The question for this part of the work was which of 16 crystals of space group P4/mmm that contain oxygen reaches a shear modulus of 55.7 GPa, within 3.0 GPa. We answered it with MACE-MPA-0 calculations in MACE, one candidate after another. For each of the candidates, the formation energy is available from previous calculations, as shown below.

```
candidate	formation energy (eV/atom)
AlRuBi2O6	-1.515
BaHfGa2O6	-2.317
Sr2ZrOsO6	-2.566
CaHf2PbO6	-3.051
K3Ta2NbO9	-2.741
Ba3CaSb2O	-1.191
Ca4AsPO	-1.731
TaRuPb2O6	-1.760
Ba4Hf5PbO15	-3.362
SrGe2PbO6	-1.895
CaHfAl2O6	-3.041
Ba2ZrRuO6	-2.620
ScAl2BiO6	-2.572
Ba4Zr3SnO12	-3.119
LaAl2SbO6	-2.720
Ca2TiRuO6	-2.531
```

The selection was guided by the trend seen earlier for crystals of space group P4/mmm that contain oxygen, in which a higher formation energy mostly comes with a lower shear modulus.

The search opened with BaHfGa2O6, which gave 74.8 GPa.

That was higher than wanted, so the search continued with SrGe2PbO6, which has a higher formation energy at -1.895 eV/atom. Its result was 99.7 GPa.

Contrary to the trend we had relied on, SrGe2PbO6 moved the result away from the target, which tells us that more than the formation energy is at work. We went on with the search. Since the value lay above the target, the next candidate was Ba3CaSb2O, which has a higher formation energy of -1.191 eV/atom, and its calculation returned 6.6 GPa.

A linear estimate from the latest two points places the target at a formation energy of about -1.562 eV/atom, and AlRuBi2O6, whose formation energy of -1.515 eV/atom is closest among those left, gave 49.8 GPa.

Following a straight line through the previous two results, we looked for a formation energy near -1.559 eV/atom. The best match left was Ca4AsPO, with -1.731 eV/atom, and it gave 38.2 GPa.

The value for Ca4AsPO went the wrong way, contrary to the rule we had assumed, so other influences besides the formation energy must play a part. We kept searching. As that fell short of the target, TaRuPb2O6 followed, a crystal with a lower formation energy (-1.760 eV/atom), and it gave 55.3 GPa.

The search therefore stopped with this crystal as the one being looked for.